## Target volume per atom for BaTiO3 (cubic perovskite): search over biaxial strain in the plane normal to [111]

The aim is to find the biaxial strain in the plane normal to [111] at which the volume per atom of BaTiO3 (cubic perovskite) reaches 12.26 Å³, within 0.02 Å³. This is determined by calculations with PBEsol in the unnamed plane-wave code. Calculations are available only at the following settings: -2.5, -2, -1.5, -1, -0.5 and 0 %.

Starting at 0 %, the calculation returns 12.51 Å³. It is known that stretching a crystal usually gives it more volume. As the value was too high, the search moved to −0.5 %, and the result was 12.42 Å³.

The linear estimate from the last two runs is about −1.39 %. The run is made at −1.5 %, the nearest available setting, and gives 12.25 Å³. This is within the tolerance, and the search was stopped after three runs.